Screening crystals that contain gallium for a chosen formation energy

Target: a formation energy of −2.800 eV/atom, with a tolerance of 0.100 eV/atom, from a pool of 12 crystals that contain gallium. We calculate candidates one by one with r2SCAN in VASP. We already have the mean nearest-neighbour distance for all candidates from earlier calculations. Here they are.

| candidate | structure | mean nearest-neighbour distance (Å) |
|---|---|---|
| Al3GaSbAs3 | Amm2 | 2.4867 |
| Sc6AlGaN8 | C2 | 2.1752 |
| Al3GaB2N6 | P3m1 | 1.7249 |
| Ga3AsPN | P3m1 | 2.1862 |
| GaIn4As5 | I-4 | 2.5520 |
| AlGa3P3N | Pmm2 | 2.2123 |
| Al6GaSbAs6 | Cm | 2.4702 |
| ScGaO3 | R-3 | 2.0014 |
| ScNb2GaO8 | C222 | 1.9560 |
| Al2GaAs2P | I-4m2 | 2.4181 |
| Ba3GaPO7 | P6_3mc | 1.8753 |
| Ba2GaOsO6 | Fm-3m | 2.1630 |

Among crystals that contain gallium, a larger mean nearest-neighbour distance has mostly gone with a higher formation energy in earlier results. That guides which candidate we try.

First up is Al2GaAs2P, which gives −0.604 eV/atom.

Above the target, so a smaller mean nearest-neighbour distance is next: Ba3GaPO7 with 1.8753 Å. Result: −2.841 eV/atom.

So this crystal is the one we were looking for.